**The density of Ba2LaRuO6 (R-3) as we varied the pressure**

What we set out to find was the pressure that brought the density of Ba2LaRuO6 (R-3) to 6.55 g/cm³ within 0.02 g/cm³, using PBE calculations in VASP. Only the settings 0, 2.5, 5 and 10 GPa are admissible for the calculations.

To begin with we ran at 0 GPa, and the result was 6.32 g/cm³. Since pressure raises the density, and our value was too low, we went to 2.5 GPa next. It came out at 6.45 g/cm³.

The linear estimate from the last two runs put the target at about 4.4 GPa, so we went to 5 GPa, the nearest available setting. That gave 6.56 g/cm³. So we had hit the target within the tolerance and stopped.